Matching a target elastic constant C11 among crystals of space group P4/mmm that contain silver

The search covers 14 crystals of space group P4/mmm that contain silver. The goal is an elastic constant C11 of 74 GPa, within 10 GPa. Each candidate is calculated in turn with MACE-MPA-0 in MACE.

Earlier calculations give the volume per atom for each candidate. They are listed below.

| candidate | volume per atom (Å³) |
|---|---|
| Cu2AgIr | 14.01 |
| InAgPt6 | 16.29 |
| TiCo6AgC2 | 10.68 |
| Co2AgMo | 13.50 |
| FeAg | 15.05 |
| MnAl2Ag | 14.74 |
| ZnAgPt2 | 15.66 |
| Ga6AgPd | 18.86 |
| CaLa2CdAg4 | 25.68 |
| Y3Zn2Ag | 23.38 |
| Cd2AgCCl | 19.27 |
| LaTi2AgO6 | 12.06 |
| MnCuAg2 | 15.96 |
| InNiCuAg | 15.32 |

In crystals of space group P4/mmm that contain silver, volume per atom and elastic constant C11 mostly move in opposite directions, according to earlier results. So a larger volume per atom points to a lower elastic constant C11. This guides the choice.

First comes Co2AgMo, with an elastic constant C11 of 250 GPa.

This is above the target. A candidate with a larger volume per atom is needed, and Cd2AgCCl (19.27 Å³) is chosen. It gives 104 GPa.

The result is above the target, so a crystal with a larger volume per atom comes next. This is Y3Zn2Ag, with 23.38 Å³. Its result is 91 GPa.

The value is too high. So the next pick is CaLa2CdAg4, whose volume per atom is larger, at 25.68 Å³. It gives 71 GPa.

This is the crystal sought. The search took four runs.